# Locating the biaxial strain in the (10-10) plane at which In2O3 (R-3c) reaches a set mean nearest-neighbour distance

We search for the biaxial strain in the (10-10) plane that brings the mean nearest-neighbour distance of In2O3 (R-3c) to 2.1463 Å, allowing 0.0007 Å, using SevenNet-0 in SevenNet. Only the settings -1, -0.5, 0, +0.5 and +1 % can be computed, and the search is restricted to them.

The search begins at +0.5 %, which gives 2.1595 Å.
The current result is too high, and stretching a crystal usually moves its atoms apart. The search accordingly continues with −0.5 % and obtains 2.1525 Å.
From the last two runs, a linear estimate gives −1.39 %. At −1 %, the closest available setting, the result is 2.1466 Å.
The result is close enough to 2.1463 Å, and no further runs are needed.